Which of 10 films that contain silicon has a work function of 4.47 eV, within 0.04 eV? We calculate the work function for one candidate at a time, with PBEsol in the unnamed plane-wave code.

For each candidate, earlier calculations provide the mean nearest-neighbour distance. We list these values below.

```
candidate        crystal structure                     film  mean nearest-neighbour distance (Å)
WSiGe(0001)                 P3_212                   11.1 Å                                2.506
Pt2Si(10-10)                 P-62m                    5.6 Å                                2.378
Hf3Si2(101)                 P4/mbm                    4.8 Å                                2.611
CoPtSi2(100)                Pmn2_1                    8.6 Å                                2.271
MoSiC2(11-20)                 P3m1                    4.6 Å                                1.861
TiSiGe(100)                   C2/c                   10.6 Å                                2.547
Ta10Ni2Si3(101)                  –  10 Å, Ni at the surface                                2.539
CoNi3Si4(001)                    –  11 Å, Co at the surface                                2.245
Ni3SiGe2(001)                    –   9 Å, Si at the surface                                2.287
LaSi2(100)                I4_1/amd                    4.3 Å                                2.555
```

Earlier results for films that contain silicon show that those with a larger mean nearest-neighbour distance mostly have a smaller work function. We use this to guide the choice. The first candidate is Ta10Ni2Si3(101). Its work function comes out as 4.38 eV. This is too low. So we pick a crystal with a smaller mean nearest-neighbour distance: Pt2Si(10-10), with 2.378 Å. It gives 5.23 eV. Fit a straight line to the last two results. The target sits at a mean nearest-neighbour distance of about 2.522 Å. WSiGe(0001), with 2.506 Å, is the best match left and yields 4.45 eV. Target met: WSiGe(0001) yields 4.45 eV. This takes three runs.